# Searching crystals of space group R-3m for a given formation energy

Which of these 13 crystals of space group R-3m has a formation energy of -0.779 eV/atom, within 0.080 eV/atom? We calculate the formation energy one candidate at a time with LDA in CP2K. Listed below is the known mean atomic mass for each of the candidates.

```
candidate  mean atomic mass (u)
Sc4GaN5                   31.96
ZnAg                      86.62
Sc2AlInN4                 35.97
Ca3ZnO4                   31.20
Sc6GaN7                   31.25
Zr5C2O3                   52.81
MnPbI4                   128.29
CoNi4Si10                 38.30
ZnCu                      64.46
In2Te3                   122.49
La2GeI2                  120.85
Ca4GaSb                   58.63
La2Se3                   102.95
```

In earlier results for crystals of space group R-3m, the formation energy was mostly higher where the mean atomic mass was higher. This tells us which candidate to try next. First up is Ca3ZnO4, which gives -2.806 eV/atom. Since that is too low, we choose La2GeI2, with a higher mean atomic mass of 120.85 u, and obtain -1.503 eV/atom. Below the target, so a higher mean atomic mass is next: MnPbI4 with 128.29 u. Result: -0.834 eV/atom. This is the crystal we were after, found after three runs.